### Locating a target effective hole mass among crystals that contain sulfur

Which of 10 crystals that contain sulfur reaches an effective hole mass of 1.603 mₑ, within 0.010 mₑ? Each candidate is calculated in turn with PBEsol in GPAW.

Earlier calculations give the band gap of each candidate, as listed in the table below.

| candidate | structure | band gap (eV) |
|---|---|---|
| Na3Y3Se2S4 | P-1 | 1.99 |
| Ga4TeSe2S3 | P1 | 0.95 |
| Mg2PbS3 | P-3m1 | 1.15 |
| MgZn4Hg3S8 | Pm | 0.72 |
| Zn3TeSeS | P3m1 | 0.38 |
| Cs2TaAgS4 | Fddd | 2.49 |
| GaIn3Cd2S8 | C2 | 0.89 |
| ScCuS2 | R-3m | 1.01 |
| Zn3CdS4 | Amm2 | 1.76 |
| Li2ScBiS4 | C2/m | 1.44 |

In crystals that contain sulfur, as earlier results show, the effective hole mass mostly rises with the band gap, being larger where the band gap is larger, and the choice follows this.

The first candidate is Ga4TeSe2S3, with an effective hole mass of 0.366 mₑ. This result is too low, so a crystal with a larger band gap is taken next: Cs2TaAgS4, with a band gap of 2.49 eV. It gives 1.604 mₑ. This is the crystal in question, and no further candidates need be examined.